Using MACE-MPA-0 in MACE, candidates from 14 crystals that contain zinc are calculated one after the other until one has a maximum zone-centre phonon frequency without LO shift within 10 cm⁻¹ of 514 cm⁻¹. Known bulk moduli of the candidates, taken from earlier calculations:

```
candidate    structure  bulk modulus (GPa)
YZnAlPd          F-43m                92.0
MgZn5O6             C2               127.3
Zn6CdTe5Se2        R3m                45.0
Zn4CdTeS4          R3m                54.0
MgZn3Cd2O6          Cm               107.2
EuZn2AlPt         Imm2                65.1
Zn4Te2SeS          R3m                47.0
ZnIn4CuO8        F-43m               122.4
Mg2ZnCdO4         R-3m               145.9
ZnP2            Pna2_1                74.6
ZnSnO2            C2/m                67.9
TiZnO3          Pna2_1               138.7
Mg2ZnCdS4           Pm                56.5
ZnBeTe2           P3m1                54.5
```

Within crystals that contain zinc, earlier results mostly pair a higher bulk modulus with a higher maximum zone-centre phonon frequency without LO shift. The selection follows this.

The search starts with EuZn2AlPt, whose maximum zone-centre phonon frequency without LO shift comes out at 248 cm⁻¹.

With the value too low, ZnIn4CuO8 comes next for its higher bulk modulus of 122.4 GPa, and it gives 551 cm⁻¹.

The linear estimate from the last two results is a bulk modulus of about 115.4 GPa. Of the crystals left, MgZn3Cd2O6, at 107.2 GPa, is nearest, and it gives 511 cm⁻¹.

Close enough to 514 cm⁻¹. This crystal is the one, found after three runs.